Tuning the density of BaNbAl2O6 (I-42m) by varying the pressure

For BaNbAl2O6 (I-42m), find the pressure that gives a density of 6.09 g/cm³, within 0.01 g/cm³. Method PBEsol, program VASP. Runs are possible only at 0, 2, 4 and 6 GPa.

First run at 0 GPa: 6.00 g/cm³.
The value is too low. Since pressure raises the density, the next setting is 2 GPa, which gives 6.07 g/cm³.
Still short of the target. Continuing to 6 GPa gives 6.19 g/cm³.
Since the target falls between 2 GPa and 6 GPa, 4 GPa is tried. It gives 6.13 g/cm³.
No match. The target of 6.09 g/cm³ sits between the results for the adjacent settings 2 GPa and 4 GPa, both outside tolerance. 2 GPa is closest with 6.07 g/cm³. A straight line between the two results meets the target at roughly 2.7 GPa.